Calculations with MACE-MPA-0 in MACE, one candidate at a time, are used to find which of 16 crystals of space group Cm has a Young's modulus of 75.96 GPa, allowing 8.00 GPa.

Previous calculations supply the starting point here, namely the volume per atom of each candidate:

```
candidate      volume per atom (Å³)
Ge4SN4O                        14.8
Ga3Sn                          22.9
Ta3Nb4VC5N3                    11.2
FeCoPd2                        13.8
Al3GaGeSb2Te                   28.6
GaIn2As3                       27.8
GdSc3O6                        14.3
AlGa4BP6                       19.3
MnZn5O6                        12.7
Bi3SbPClO4                     20.1
MgZn3Cd2O6                     13.7
MnIn2AgSeS3                    25.8
Hg4Se3S                        30.1
Ta3Nb4VC2N6                    10.9
Al3B3Bi2SbAs3                  21.8
Si10GeC                        18.9
```

Among crystals of space group Cm, the volume per atom and the Young's modulus tend to move in opposite directions in earlier results, so a larger volume per atom points to a lower Young's modulus. This helps decide where to look.

1. For MnZn5O6, the first crystal tried, the result is 97.66 GPa.
2. Since the value is above the target, the search moves to a crystal with a larger volume per atom, namely GdSc3O6 (14.3 Å³), which gives 101.58 GPa.
3. Against expectation, GdSc3O6 takes the value away from the target. The volume per atom alone cannot decide the matter, and the search goes on. Since the value is above the target, the search moves to a crystal with a larger volume per atom, namely Ge4SN4O (14.8 Å³), which gives 112.78 GPa.
4. The result for Ge4SN4O moved away from the target, against the rule of thumb, so the volume per atom is evidently not all that counts. The search goes on. Since the value is above the target, the search moves to a crystal with a larger volume per atom, namely Si10GeC (18.9 Å³), which gives 109.83 GPa.
5. Being too high, the result points towards a larger volume per atom, so Al3B3Bi2SbAs3 is tried next. Its volume per atom is 21.8 Å³, and it yields 78.31 GPa.

This result is close enough to the target of 75.96 GPa, which makes this crystal the one sought.